A wanted uniaxial stress for Ti2Ni (Fd-3m), reached by changing the strain along [001] under uniaxial stress

Search over strain along [001] under uniaxial stress for Ti2Ni (Fd-3m). Target uniaxial stress: 1.0 GPa within 0.2 GPa. Each run is a PET-MAD-S 1.6 calculation in UPET. The available settings are -2.4, -1.2, +1.2 and +2.4 %. No others can be run.

The first run is at +2.4 %. It gives 1.9 GPa.
More stretching needs more tensile stress. The value so far is too high. So +1.2 % is tried next. It gives 0.9 GPa.
This is close enough. The search is complete after two runs.
Interpolation between the runs puts exactly 1.0 GPa at about +1.32 %.